**AlCu (C2/m): which strain along [001] under uniaxial stress gave the density we were after**

We wanted to find the strain along [001] under uniaxial stress at which AlCu (C2/m) had a density of 5.56 g/cm³, give or take 0.01 g/cm³. For that we ran EAM in LAMMPS. Only the settings 0, +1.5, +3 and +4.5 % are admissible for the calculations.

At +3 %, the starting point, the calculation gave 5.53 g/cm³.

At this point the value was too low. We knew that stretching a crystal usually lowers its density, so we moved to +1.5 %, which gave 5.56 g/cm³.

This result was close enough to the target of 5.56 g/cm³, and the search ended after two runs.